# Crystals that contain bromine: looking for a chosen electronic permittivity

Using PBE+D3(BJ) in VASP 6.6.1, we go through 13 crystals that contain bromine one by one, looking for an electronic permittivity of 3.747 within 0.300. For each candidate, the band gap from earlier calculations is as follows.

| candidate | structure | band gap (eV) |
|---|---|---|
| Al2PBrCl2 | P2/m | 1.9 |
| RbBr | CsCl type | 4.1 |
| Au4Br3Cl | Imm2 | 1.7 |
| Sb2S2IBr | Pmn2_1 | 1.7 |
| BeBrF | Ima2 | 5.2 |
| LiInBr4 | Cmmm | 1.5 |
| BeBr2 | Ibam | 5.3 |
| CaBr2 | CdI2 type | 4.4 |
| Zn2BrCl3 | P3m1 | 3.2 |
| BiSbBr2O2 | Imma | 1.6 |
| LiScBr4 | Cmmm | 2.1 |
| ZrAsBr | P3m1 | 1.3 |
| Bi4BrCl3O4 | I4mm | 2.5 |

For crystals that contain bromine, earlier calculations suggest that the band gap and the electronic permittivity tend to move in opposite directions: a larger band gap mostly means a lower electronic permittivity. That guides which candidate to try.

First up is Bi4BrCl3O4, with an electronic permittivity of 6.295. The value lies above the target, and RbBr, whose band gap of 4.1 eV is larger, is tried next. The result is 2.910. Below the target. Zn2BrCl3 has a smaller band gap, 3.2 eV, and gives 3.800. That matches the target of 3.747, and the search ends after three runs.